This search goes through 12 crystals of four elements to find one with a formation energy of -1.3312 eV/atom, within 0.0500 eV/atom. Candidates are calculated one by one with PBEsol, using the unnamed code. Earlier calculations give the volume per atom of each candidate, as listed below.

| candidate | structure | volume per atom (Å³) |
|---|---|---|
| TiTaVN3 | P-6 | 10.21 |
| VGaCu4O8 | I-4m2 | 10.91 |
| GaIn2SbAs2 | I-4m2 | 28.27 |
| CrAlWC | P6_3mc | 12.01 |
| CaCdSnH2 | P3m1 | 17.23 |
| Zr2TaSiC4 | P3m1 | 14.04 |
| Ti5Ni4Pt4Ge3 | Pm | 14.04 |
| Ta4Nb3MoC6 | Pm | 11.99 |
| HfNbVN3 | I4mm | 10.35 |
| SrCaRu2O6 | P4_2/mcm | 11.57 |
| In5AsP3N | R3m | 23.84 |
| GeBi2Te2Se2 | R-3m | 27.63 |

Among crystals of four elements, a larger volume per atom mostly goes with a higher formation energy, as earlier results show. We use this to choose among the candidates.

Candidate 1 is GeBi2Te2Se2, with a calculated formation energy of -0.0785 eV/atom. This is too high, so the next candidate should have a smaller volume per atom. We take Zr2TaSiC4, whose volume per atom is 14.04 Å³. It gives -0.0308 eV/atom. The result for Zr2TaSiC4 moved away from the target, against the rule of thumb. So the volume per atom does not decide everything. The search continues. To lower the result, we choose a smaller volume per atom. The candidate TiTaVN3 (10.21 Å³) gives -1.3271 eV/atom. This crystal meets the target of -1.3312 eV/atom within the tolerance. The search ends here, after three runs.